The search concerns VSbSe4 (single layer) and asks which strain along the line at right angles to a shortest lattice vector under uniaxial stress brings its mean nearest-neighbour distance to 2.564 Å, within 0.001 Å. The answer is obtained from MACE-MPA-0 calculations in MACE. Calculations are available only at -1.6, -0.8, 0, +0.8 and +1.6 %.

At 0 %, the starting point, the calculation gives 2.567 Å. Because stretching a crystal usually moves its atoms apart, a value that is too high points to -0.8 % as the next setting. This run gives 2.564 Å. This lies within the tolerance, and no further runs are required.